Picking a crystal from crystals of space group Imm2 that contain arsenic by its band gap

Among 9 crystals of space group Imm2 that contain arsenic, the search looks for one whose band gap comes to 0.818 eV, give or take 0.200 eV, calculating candidates one by one with r2SCAN in GPAW. The mean atomic mass of all candidates is already available and is shown below.

| candidate | mean atomic mass (u) |
|---|---|
| In5As4P | 90 |
| As3N5 | 37 |
| B5Sb3As2 | 57 |
| Cs2Al2As2O7 | 45 |
| Al2BAsP2 | 34 |
| GaIn2Sb2As | 103 |
| CsLaAs | 116 |
| CsRbAl2As2O7 | 41 |
| B3As2P | 36 |

Past results for crystals of space group Imm2 that contain arsenic suggest that a higher mean atomic mass mostly comes with a smaller band gap. The search leans on that tendency when picking candidates.

The calculation begins with CsRbAl2As2O7 and returns 4.112 eV. Since the value is above the target, the search moves to a crystal with a higher mean atomic mass, namely GaIn2Sb2As (103 u), which gives 0.000 eV. On a linear estimate from the last two results, the target lies at a mean atomic mass near 91 u. In5As4P, with 90 u, is the closest of the remaining crystals and gives 0.262 eV. Drawing a straight line through the two latest results suggests a mean atomic mass of roughly 62 u. The nearest remaining candidate is B5Sb3As2, at 57 u, which yields 0.798 eV. That falls inside the tolerance, so this is the crystal the search set out to find.